Among 14 crystals of three elements, we look for one whose longitudinal speed of sound comes to 6.68 km/s, with a tolerance of 0.10 km/s. We compute the longitudinal speed of sound candidate by candidate, using MACE-MPA-0 in MACE.

The following table shows the mean nearest-neighbour distance of the candidates, which earlier calculations provide.

```json
[
  {"candidate": "CoCu2Ag (C2/m)", "mean nearest-neighbour distance (Å)": 2.590},
  {"candidate": "In5SbAs4 (R3m)", "mean nearest-neighbour distance (Å)": 2.696},
  {"candidate": "Ta2VN3 (P-6)", "mean nearest-neighbour distance (Å)": 2.039},
  {"candidate": "GdAgS2 (R3m)", "mean nearest-neighbour distance (Å)": 2.581},
  {"candidate": "Si2GeO6 (C2)", "mean nearest-neighbour distance (Å)": 1.645},
  {"candidate": "ScInN2 (Pmm2)", "mean nearest-neighbour distance (Å)": 2.272},
  {"candidate": "CdFeTe2 (P-4m2)", "mean nearest-neighbour distance (Å)": 2.709},
  {"candidate": "GeC3O8 (C2)", "mean nearest-neighbour distance (Å)": 1.409},
  {"candidate": "LuVIn (Fmm2)", "mean nearest-neighbour distance (Å)": 2.945},
  {"candidate": "GaWP (C2)", "mean nearest-neighbour distance (Å)": 2.483},
  {"candidate": "HfHgO3 (R32)", "mean nearest-neighbour distance (Å)": 2.103},
  {"candidate": "HfVS4 (Pc)", "mean nearest-neighbour distance (Å)": 2.437},
  {"candidate": "TaNb4N5 (I4/mmm)", "mean nearest-neighbour distance (Å)": 2.186},
  {"candidate": "NbCr2N3 (Immm)", "mean nearest-neighbour distance (Å)": 2.052}
]
```

To choose the next candidate, I rely on earlier results for crystals of three elements: those with a larger mean nearest-neighbour distance mostly have a lower longitudinal speed of sound.

The search opens with Si2GeO6, which gives 5.51 km/s.

With the result below the target, we turn to a smaller mean nearest-neighbour distance. The candidate GeC3O8 has a mean nearest-neighbour distance of 1.409 Å and gives 6.77 km/s.

That is close enough to 6.68 km/s, and the search ends with this crystal.